Which of these 13 films that contain oxygen has an electron affinity of 6.065 eV, within 0.100 eV? I calculated the electron affinity with PBEsol in the unnamed code, one candidate at a time. The band gap of each candidate is already known from earlier calculations, and I list it in the table below.

| candidate | crystal structure | film | band gap (eV) |
|---|---|---|---|
| MgTiO3(11-20) | R3c | 5.1 Å | 3.38 |
| KAg2AsO4(100) | I-42m | 8.8 Å | 0.60 |
| Ba2CuP2O8(001) | – | 13 Å, O at the surface | 0.47 |
| SnO2(110) | Pbcn | 11.0 Å | 1.15 |
| MgHfIn2O6(11-20) | P-3m1 | 3.5 Å | 2.12 |
| HfO2(100) | P2_1/c | 5.0 Å | 3.60 |
| Al2O3(11-20) | R3m | 4.5 Å | 2.90 |
| GeO2(101) | P4_12_12 | 4.1 Å | 3.56 |
| In2Ge2O7(110) | C2/m | 5.2 Å | 1.71 |
| AuO(001) | C2/c | 5.1 Å | 0.20 |
| RbSrCO3F(11-20) | P-6m2 | 7.9 Å | 3.62 |
| Sc2O3(0001) | P-3m1 | 16.6 Å | 3.70 |
| ThSO(100) | P4/nmm | 9.8 Å | 1.73 |

Earlier results for films that contain oxygen show that those with a larger band gap mostly have a smaller electron affinity. I used this to guide the choice.

The first candidate is Al2O3(11-20), and its electron affinity comes out as 3.524 eV. That is too low, so next is a crystal with a smaller band gap: AuO(001), with 0.20 eV. It gives 5.978 eV. This crystal is the match, and the search is finished after two runs.